## Identifying a crystal with a given effective electron mass among crystals that contain lead

For 13 crystals that contain lead, the effective electron mass is computed candidate by candidate with PBE in SIESTA until one reaches 0.15 mₑ within 0.02 mₑ. Crystal structures were relaxed beforehand with PBEsol. Earlier calculations give the band gap of each candidate:

```
candidate       structure  band gap (eV)
ZnCdGePbO6             R3            0.6
Zr2SnPbO8            Cmm2            1.3
ZrAl2PbO6          P4/mmm            1.9
ZrHfPb2O6            I4mm            2.2
SrCa3Ti2Pb2O12        P-4            1.7
HfPbN2               Ima2            2.1
MgZr2PbO6            Pmm2            2.8
BaSn2PbO6          P4/mmm            0.9
ZrSn2PbO8            Cmm2            1.0
CaZr2PbO6            Pmm2            3.3
SrSi2PbO6          P4/mmm            1.7
Pb6SeS5             P-6m2            1.3
HfSnPb2O6            I4/m            2.4
```

Previous results for crystals that contain lead establish a tendency for the effective electron mass to be larger where the band gap is larger. The search makes use of this.

The search starts with SrSi2PbO6: 0.33 mₑ. The next candidate, BaSn2PbO6, has a smaller band gap of 0.9 eV, chosen because the last result was too high. Its result is 0.21 mₑ. This is above the target, so the next candidate has a smaller band gap: ZnCdGePbO6, with a band gap of 0.6 eV. It gives 0.14 mₑ. The crystal therefore matches the target of 0.15 mₑ within tolerance, after three runs.